# Mean nearest-neighbour distance of TiCoO3 (R-3) as a function of biaxial strain in the (10-10) plane

This search uses MACE-MPA-0 in MACE to find out at which biaxial strain in the (10-10) plane the mean nearest-neighbour distance of TiCoO3 (R-3) comes to 1.9217 Å, within 0.0005 Å. The available settings are limited to -3, -1.5, 0, +1.5 and +3 %.

The first run, at 0 %, gives 1.9206 Å. The current value is too low. It is known that stretching a crystal usually moves its atoms apart, so +3 % is the sensible next setting. It gives 1.9235 Å. By a linear estimate from the last two points, the target sits at about +1.1 %. The run at +1.5 %, the closest available, gives 1.9218 Å. This result is within tolerance, and the search is done.